Take 9 crystals that contain sulfur. We're looking for a transverse speed of sound of 1.66 km/s, to within 0.08 km/s. We compute one candidate at a time, with SevenNet-0 in SevenNet 0.13.0.

Here is what earlier calculations give for the mean nearest-neighbour distance of each candidate.

```
candidate	mean nearest-neighbour distance (Å)
Sn4Te3SeS4 (Cm)	2.695
AlGaIn2S6 (Cm)	2.406
InTlS2 (P6_3/mmc)	2.814
Rb2Al2SO3 (R-3m)	2.232
Mg6ZnS7 (R-3m)	2.600
ZnBeS2 (P3m1)	2.182
Co4Se3S5 (R3)	2.291
Cd3Pb3Te3SeS2 (Cm)	2.921
Ni3SO6 (R3)	1.797
```

In crystals that contain sulfur, earlier results link the two the other way round. A larger mean nearest-neighbour distance mostly means a lower transverse speed of sound. We let that steer the choice. Start with Cd3Pb3Te3SeS2. It comes out at 1.41 km/s. Too low. So next we want a smaller mean nearest-neighbour distance. That's InTlS2, at 2.814 Å. It gives 1.61 km/s. That is within the tolerance of the target. So we have found it, after two runs.